Which of the crystals that contain germanium has the wanted Young's modulus

Here, 11 crystals that contain germanium are candidates, and the task is to find one whose Young's modulus is 65.35 GPa, within 8.00 GPa. Young's modulus is calculated for each in turn with SevenNet-0 in SevenNet 0.13.0.

For the candidates, earlier calculations provide the mean nearest-neighbour distance listed here.

```
candidate,mean nearest-neighbour distance (Å)
Pt3IrSi3Ge (Pm),2.4457
SiGe11 (P3m1),2.4707
Mg2SiGeN4 (P2_1),1.8659
HfSi2GeO8 (P-1),1.8251
HfTaSi2Ge2 (C2),2.6636
Co2SiGe (P2_1),2.3407
MgGe2O5 (Cmcm),1.8846
ZrHfGe2O8 (Cm),1.8565
TiGeO3 (cubic perovskite),2.1000
CaLuAl4Ge4 (P2/m),2.6267
PdPtSiGe (Pmc2_1),2.4605
```

The choice is guided by earlier results for crystals that contain germanium: those with a larger mean nearest-neighbour distance mostly have a lower Young's modulus.

Starting with CaLuAl4Ge4, the Young's modulus comes out as 31.27 GPa. Too low. Next comes PdPtSiGe, whose mean nearest-neighbour distance is smaller at 2.4605 Å, and it gives 38.70 GPa. From a linear estimate through the last two results, the target lies near a mean nearest-neighbour distance of 1.8644 Å. The closest remaining candidate is Mg2SiGeN4, at 1.8659 Å, giving 212.28 GPa. A straight line through the last two results puts the target at a mean nearest-neighbour distance of about 2.3692 Å. Of those left, Co2SiGe comes nearest (2.3407 Å), and it gives 177.25 GPa. Since the result is too high, Pt3IrSi3Ge is chosen for its larger mean nearest-neighbour distance (2.4457 Å). It gives 75.77 GPa. The search ends without a match. Based on the results so far and the rule guiding the search, the wanted crystal should have a mean nearest-neighbour distance between 2.4457 Å and 2.4605 Å, but none of the untried candidates falls in that range. The closest result was that of Pt3IrSi3Ge, at 75.77 GPa.